For CaInH2N (P-6m2), I look for the pressure at which the mean nearest-neighbour distance comes to 2.191 Å, within 0.002 Å, using vdW-DF-cx in SIESTA. I can run the calculations at 0, 1, 2 and 3 GPa and at no other settings.

My first run is at 3 GPa. It gives 2.175 Å. So far the value comes out too low. I choose 2 GPa next because pressure usually brings the atoms closer together, and it gives 2.187 Å. That is the right direction, but not yet far enough. At 1 GPa, further on, I get 2.199 Å. Although 2.191 Å falls between the results for the neighbouring settings 1 GPa and 2 GPa, neither of them comes within the tolerance, so the search ends without a match. Of the two, 2 GPa comes closest with 2.187 Å, and interpolating linearly between them puts the target near 1.7 GPa.